At what isotropic strain does the minimum direct gap of BAs (zinc blende) reach 3.38 eV, within 0.01 eV? Calculations with LDA in the unnamed plane-wave code answer this. Calculations can be done for -2, -1.5, -0.5, 0 and +2 % and for no other setting.

A first calculation at −1.5 % gives 3.35 eV.

That is too low. One run does not show which way to go, so we try −2 %. This gives 3.37 eV. That is within the tolerance, so no further run is needed. Total: two runs.